The task is to find the share of Zn replaced by Hg at which MgZn3Cd2O6 (Cm) has a lattice parameter c of 8.58 Å. A deviation of 0.03 Å is allowed. Each run uses PBEsol in Quantum ESPRESSO 7.5. Settings in between cannot be run. The allowed settings are 0, 33.3, 66.7 and 100 %.

We begin with 0 %. This gives 7.97 Å. The first run sits at one end of the available settings. Its value is too low. Settings on one side remain to be tried. Next comes 33.3 %, with a result of 8.26 Å.

A linear estimate from the last two runs points to about 70 %. We take the nearest setting, 66.7 %. The result is 8.27 Å. We moved toward the target but did not reach it. We continue to 100 %. This gives 8.57 Å. The result agrees with 8.58 Å within the tolerance. The search ends after four runs.